Which strain along [110] under uniaxial stress gives LiPt7 (Fm-3m) the wanted density

The goal is the strain along [110] under uniaxial stress at which LiPt7 (Fm-3m) has a density of 19.17 g/cm³, to within 0.01 g/cm³. Runs use r2SCAN in VASP. Runs are restricted to -0.8, 0, +0.8 and +1.6 %, and no other settings can be requested.

The search begins at 0 %, with a result of 19.21 g/cm³. So far the result is too high. It is known that stretching a crystal usually lowers its density, so +0.8 % is the next setting to try. It gives 19.16 g/cm³. With this result inside the tolerance, the search is complete. Between the runs, exactly 19.17 g/cm³ corresponds to about +0.640 %.